One at a time, 12 crystals of space group P4/mmm are examined with SevenNet-0 in SevenNet 0.13.0 to find a crystal whose elastic constant C33 comes to 162.79 GPa, within 10.00 GPa. Each candidate's mean nearest-neighbour distance is known from earlier work of this kind and is shown in the following table.

```
candidate	mean nearest-neighbour distance (Å)
GePb3Se4	2.9799
GaFe6Sn	2.5687
Ti2Co5NiW2	2.5205
LaLuSn6	3.3088
Ti2Nb2Co5Ni	2.5187
AlNi6Ru	2.5173
Sr2ZrNbO6	2.2231
TiAl2Ag	2.8140
K4HBr3	3.1849
Ta2Ru9W	2.7123
Al2Pt8Te	2.7153
LaTiAl2O6	1.9866
```

Among crystals of space group P4/mmm, previous calculations indicate that a larger mean nearest-neighbour distance usually goes with a lower elastic constant C33. This trend informs which candidate to examine next.

1. The first calculation, for Ti2Nb2Co5Ni, yields 197.62 GPa.
2. The result exceeds the target, and the search turns to a larger mean nearest-neighbour distance. The choice is Ta2Ru9W, at 2.7123 Å, which yields 316.32 GPa.
3. Despite its mean nearest-neighbour distance, Ta2Ru9W leaves the value further from the target than before. The guide is imperfect, and the search goes on from here. With the value above the target, K4HBr3 is chosen for its larger mean nearest-neighbour distance of 3.1849 Å. Its result is 28.56 GPa.
4. A linear estimate from the last two results gives a mean nearest-neighbour distance of about 2.9644 Å. GePb3Se4 is nearest among those left. Its mean nearest-neighbour distance is 2.9799 Å, and it gives 107.96 GPa.
5. Linear estimation gives a mean nearest-neighbour distance of about 2.8383 Å for the target. Among the candidates left, TiAl2Ag lies nearest at 2.8140 Å, and its result is 119.70 GPa.
6. Since the value is too low, the next candidate should have a smaller mean nearest-neighbour distance. Al2Pt8Te, with 2.7153 Å, gives 168.83 GPa.

This crystal is therefore the one sought, and the search ends here.